**Looking among crystals of three elements for a set effective electron mass**

An effective electron mass of 0.14 mₑ, to within 0.02 mₑ, is wanted from among 8 crystals of three elements. The effective electron mass is worked out in FLEUR with LDA, one crystal at a time. Before these calculations, each structure was relaxed using r2SCAN+rVV10. Each candidate has a known band gap from earlier calculations. They are as follows.

| candidate | structure | band gap (eV) |
|---|---|---|
| CdPbO2 | P4/nmm | 1.20 |
| Ge2Bi2Se5 | P-3m1 | 0.33 |
| CdSnO2 | P4/nmm | 0.90 |
| As2Te2Se | R-3m | 0.33 |
| Sc4GeTe7 | P-3m1 | 0.43 |
| Ge2Sb2S5 | P-3m1 | 0.35 |
| MgSnS2 | P4/nmm | 0.52 |
| Ge2OF2 | C2/m | 3.03 |

Earlier results for crystals of three elements show that those with a larger band gap mostly have a larger effective electron mass. This guides the choice here, though the rule is drawn from crystals of three elements only.

The search starts with Ge2Sb2S5, whose effective electron mass comes out at 0.22 mₑ. Since the value is too high, Ge2Bi2Se5 is chosen for its smaller band gap of 0.33 eV. Its result is 0.14 mₑ. This is the crystal that was looked for, so the search ends here.